Among 9 films that contain antimony, we look for a density of states near the Fermi level of 0.505 states/eV per atom with a tolerance of 0.006 states/eV per atom. The density of states near the Fermi level of each candidate is calculated with r2SCAN+rVV10 in the unnamed plane-wave code, one at a time.

Before choosing, we collect what is already known. Earlier calculations provide the mean nearest-neighbour distance for each candidate:

```
candidate       crystal structure                     film  mean nearest-neighbour distance (Å)
Th2SnSb(001)                    –  13 Å, Sn at the surface                                3.139
Th2SbAs(001)                    –  13 Å, As at the surface                                3.052
ThSb(001)               rock salt                    9.4 Å                                3.093
Cu3SbTe4(100)               I-42m                   15.1 Å                                2.553
NiSb2(010)                   Pnnm                   12.5 Å                                2.500
Rb2SbCl6(111)               Fm-3m                   11.7 Å                                2.725
Th2BiSb(001)                    –  13 Å, Bi at the surface                                3.167
In2AuSb3(010)                Imm2                   20.9 Å                                2.722
InCu2Sb(11-20)              P-6m2                    8.4 Å                                2.564
```

Among films that contain antimony, a larger mean nearest-neighbour distance mostly goes with a higher density of states near the Fermi level, as earlier results show. We use this to choose among the candidates.

1. First, Th2SbAs(001) is calculated. The result is a density of states near the Fermi level of 0.744 states/eV per atom.
2. This is too high, so the next candidate should have a smaller mean nearest-neighbour distance. We take NiSb2(010), whose mean nearest-neighbour distance is 2.500 Å. It gives 0.501 states/eV per atom.

This result is within the tolerance, so this is the crystal being sought.